Finding a crystal with a given defect formation energy among point defects in crystals that contain selenium

The question here is which of 13 point defects in crystals that contain selenium has a defect formation energy of 1.5 eV, to within 0.1 eV. We calculate the defect formation energy for one candidate at a time with PBE+D3(BJ) in CP2K. Earlier calculations give the following outward shifts of the neighbours for the candidates.

| candidate | crystal structure | defect | mean outward shift of neighbours (Å) |
|---|---|---|---|
| GeSn2Se6 | C2/m | Ge-on-Se antisite (next to 1 Ge and 2 Sn), cell of 27 atoms | 0.239 |
| Al4Se3S | P3m1 | Se vacancy (site 1 of 3), cell of 31 atoms | -0.225 |
| InAgSe2 | P-4m2 | Ag-on-In antisite, cell of 32 atoms | -0.037 |
| ZnCdSe2 | R3m | Cd-on-Zn antisite, +2% biaxial strain in the (0001) plane, cell of 28 atoms | 0.154 |
| Sn2Se3S | P3m1 | S vacancy, cell of 23 atoms | 0.049 |
| Sb2SeSI2 | P2_1/m | Se-on-S antisite, cell of 24 atoms | 0.044 |
| Sn4Se3S5 | Cm | Se vacancy (site 2 of 2), cell of 23 atoms | 0.054 |
| BiSb3Te5Se | R3m | Te-on-Sb antisite (site 2 of 3), cell of 30 atoms | 0.026 |
| Sb2Te2Se | R3m | Sb-on-Te antisite (3-fold site), cell of 35 atoms | -0.119 |
| SnSeS | P3m1 | S-on-Sn antisite, +0.8% biaxial strain in the (0001) plane, cell of 27 atoms | -0.064 |
| Sb4Te3Se3 | P2/m | Sb vacancy (site 1 of 2), cell of 29 atoms | -0.039 |
| AgSe | zinc blende | Se-on-Ag antisite, cell of 32 atoms | -0.017 |
| Ge2Se3S | – | Se vacancy (site 1 of 3), sheet, cell of 35 atoms | 0.280 |

Among point defects in crystals that contain selenium, a larger outward shift of the neighbours has mostly gone with a lower defect formation energy in earlier results. We use this to choose the next candidate.

A first calculation, for the Ge-on-Se antisite in GeSn2Se6, yields a defect formation energy of 0.2 eV. Since the value is too low, a crystal with a smaller outward shift of the neighbours comes next. That is the Se vacancy in Sn4Se3S5, at 0.054 Å, and it yields 1.5 eV. That matches the target of 1.5 eV, and the search stops after two runs.